Which of 10 crystals of space group P6_3/mmc has a mean nearest-neighbour distance of 1.868 Å, within 0.040 Å? The mean nearest-neighbour distance is calculated for one candidate at a time with PBE+D3(BJ) in VASP. Below, each candidate appears with its known mean atomic mass.

| candidate | mean atomic mass (u) |
|---|---|
| HfSe2 | 112.14 |
| BP | 20.89 |
| C | 12.01 |
| Mg2AsTe2 | 75.75 |
| CuO | 39.77 |
| CsCdBr3 | 97.01 |
| RhSe2 | 86.95 |
| ZnS | 48.72 |
| W3MoSe8 | 106.60 |
| Mg2SbS2 | 46.90 |

Earlier results for crystals of space group P6_3/mmc show that those with a higher mean atomic mass mostly also have a larger mean nearest-neighbour distance. This guides the choice of candidates.

1. The first candidate is CsCdBr3, with a mean nearest-neighbour distance of 3.009 Å.
2. Too high. Moving to a lower mean atomic mass, the next choice is C (12.01 u), which yields 1.537 Å.
3. From a linear estimate through the last two results, the target lies near a mean atomic mass of 31.12 u. The closest remaining candidate is CuO, at 39.77 u, which gives 1.851 Å.

That is close enough to 1.868 Å, so the search stops after three runs.